For Cu2AsCl (P3m1), the question is which pressure gives a density of 6.03 g/cm³, with a tolerance of 0.02 g/cm³. The runs use r2SCAN+D3(BJ) in VASP 6.6.1. Calculations are available only at 0, 1.5, 3 and 4.5 GPa.

The first run, at 0 GPa, gives 5.90 g/cm³. The value found up to this point is too low. Pressure raises the density, so the search moves to 3 GPa, where the result is 6.13 g/cm³. By a linear estimate from the last two runs, the target lies at about 1.7 GPa. The closest setting that can be used is 1.5 GPa, and it gives 6.02 g/cm³. This meets the target of 6.03 g/cm³ within the tolerance, which ends the search.